A crystal of the required density among crystals of space group Immm

Out of 9 crystals of space group Immm, the aim was to find one with a density of 10.049 g/cm³, allowing 0.200 g/cm³. Candidates were calculated one after another with PBEsol in GPAW 26.7.0. The mean atomic mass of each candidate was already known and was listed in the table below.

| candidate | mean atomic mass (u) |
|---|---|
| NbPSe | 67.62 |
| PdPb2O3 | 94.80 |
| ZnCd2F6 | 44.91 |
| Si2GeSnO8 | 31.29 |
| NiCuAg2Sn2 | 95.90 |
| Hf4TiB5 | 81.59 |
| VW2Si6 | 65.24 |
| Pt2W | 191.33 |
| Rb2MoAsP | 74.56 |

For crystals of space group Immm, earlier results indicated that a higher mean atomic mass mostly went with a higher density. We used this to choose among the candidates. We began with VW2Si6 and obtained 8.236 g/cm³. Since the value was below the target, the search moved to a higher mean atomic mass with Hf4TiB5, at 81.59 u, which gave 10.143 g/cm³. The result was within the tolerance of the target, which identified this crystal as the one sought.